# Selecting one of the films with (100) faces by its ionisation energy

To find which of 11 films with (100) faces has an ionisation energy of 5.83 eV within 0.06 eV, candidates are calculated one at a time with HSE06 in the unnamed code.

The following values of mean nearest-neighbour distance come from earlier calculations on the candidates.

```json
[
  {"candidate": "Sr5TeSe4(100)", "crystal structure": "I4/m", "film": "9.9 Å", "mean nearest-neighbour distance (Å)": 3.03},
  {"candidate": "SrCu2SiS4(100)", "crystal structure": "I-42m", "film": "12.3 Å", "mean nearest-neighbour distance (Å)": 2.29},
  {"candidate": "LaBiTeO2(100)", "crystal structure": "I4mm", "film": "4.0 Å", "mean nearest-neighbour distance (Å)": 2.33},
  {"candidate": "Pb7Se2S5(100)", "crystal structure": "C2/m", "film": "8.2 Å", "mean nearest-neighbour distance (Å)": 2.73},
  {"candidate": "Zn4CdTe4Se(100)", "crystal structure": "Imm2", "film": "6.4 Å", "mean nearest-neighbour distance (Å)": 2.56},
  {"candidate": "Zn2GaNO2(100)", "crystal structure": "Cmc2_1", "film": "4.8 Å", "mean nearest-neighbour distance (Å)": 1.90},
  {"candidate": "Ba2HfSe4(100)", "crystal structure": "I4/mmm", "film": "5.1 Å", "mean nearest-neighbour distance (Å)": 2.76},
  {"candidate": "Ag2SnSeS2(100)", "crystal structure": "Cmc2_1", "film": "12.2 Å", "mean nearest-neighbour distance (Å)": 2.43},
  {"candidate": "TeO2(100)", "crystal structure": "P4_12_12", "film": "7.3 Å", "mean nearest-neighbour distance (Å)": 1.86},
  {"candidate": "ZnGeO3(100)", "crystal structure": "Pnma", "film": "5.1 Å", "mean nearest-neighbour distance (Å)": 1.85},
  {"candidate": "Zn4CdTeSe4(100)", "crystal structure": "Imm2", "film": "8.2 Å", "mean nearest-neighbour distance (Å)": 2.46}
]
```

In earlier results for films with (100) faces, mean nearest-neighbour distance and ionisation energy have mostly moved in opposite directions, a larger mean nearest-neighbour distance going with a lower ionisation energy. This helps decide which candidate to try.

The search starts with Sr5TeSe4(100), whose ionisation energy comes out as 4.93 eV. Too low, so Zn4CdTeSe4(100) is tried next, with a smaller mean nearest-neighbour distance of 2.46 Å. Its result is 5.98 eV. A linear estimate places the target at a mean nearest-neighbour distance of about 2.54 Å. The nearest candidate still available is Zn4CdTe4Se(100), with 2.56 Å, and its result is 5.86 eV. With this result the target is met, and the search among the crystals is complete.